For KNO3 (Pnma) we ask which biaxial strain in the (001) plane gives a minimum direct gap of 2.826 eV within 0.005 eV. The answer comes from a series of LDA calculations carried out in Quantum ESPRESSO 7.5. Our choice is restricted to 0, +1, +2 and +3 %, because these are the only settings at which a run can be done.

Our first calculation is at +2 %. It gives 2.858 eV. The value is above the target, but one run does not show the direction. So we try +3 %, which gives 2.888 eV. Drawing a straight line through the last two points, we expect the target at about +0.9 %. At +1 %, the nearest setting we can use, the result is 2.827 eV. Since this lies within the tolerance, we stop here.